The aim is a volume per atom of 14.833 Å³ for Si2GeO6 (C222), within 0.008 Å³, by changing the strain along [100] under uniaxial stress. Each setting was calculated with PBE, using VASP. Since the calculations can only be done at -1.6, -0.8, 0, +0.8 and +1.6 %, the question really comes down to which of these settings gets closest.

Starting at 0 %, the value is 14.893 Å³. The current result is too high, and stretching a crystal usually gives it more volume. Putting those two together, the next setting to try was −1.6 %. It gave 14.819 Å³. The target lies between the results at −1.6 % and 0 %, so the next run is at −0.8 %, between the two. It gives 14.857 Å³. The search ends without a match. The target of 14.833 Å³ falls between the results for the neighbouring settings −1.6 % and −0.8 %, and both miss it by more than the tolerance. −1.6 % comes closest, with 14.819 Å³. Interpolating linearly, the target would be reached at roughly −1.31 %.

The table below collects all of these runs, in the sequence in which they were carried out.

| strain (%) | volume per atom (Å³) |
|---|---|
| 0 | 14.893 |
| −1.6 | 14.819 |
| −0.8 | 14.857 |